**Screening crystals that contain indium for a target band gap**

Among 8 crystals that contain indium, which one has a band gap of 0.8 eV? The tolerance is 0.1 eV. Candidates are calculated one after another with r2SCAN in GPAW. Structural relaxation was done separately, using PBEsol. For every candidate, the mean atomic mass is known in advance. It is listed below.

```json
[
  {"candidate": "Al2In2SbAsP2", "structure": "Pm", "mean atomic mass (u)": 67.78},
  {"candidate": "AlIn3Au2", "structure": "Cmmm", "mean atomic mass (u)": 127.56},
  {"candidate": "YGa2InN4", "structure": "P-42m", "mean atomic mass (u)": 49.90},
  {"candidate": "Al3InAs3N", "structure": "Cm", "mean atomic mass (u)": 54.32},
  {"candidate": "Al2Ga3InSb6", "structure": "P3m1", "mean atomic mass (u)": 92.38},
  {"candidate": "VInO4", "structure": "I4_1/a", "mean atomic mass (u)": 38.29},
  {"candidate": "Y3Sc2InN6", "structure": "P2/m", "mean atomic mass (u)": 46.29},
  {"candidate": "In2AsP", "structure": "R3m", "mean atomic mass (u)": 83.88}
]
```

Among crystals that contain indium, a higher mean atomic mass mostly goes with a smaller band gap. The search uses this rule to choose the next candidate. We start with AlIn3Au2. The calculation gives 0.0 eV. The target is higher than this result. A candidate with a lower mean atomic mass is therefore chosen. Al2Ga3InSb6, at 92.38 u, gives 0.3 eV. Too low, so we move to a lower mean atomic mass. The candidate is Al2In2SbAsP2, at 67.78 u. The calculation yields 0.8 eV. This crystal meets the requirement. The search ends after three runs.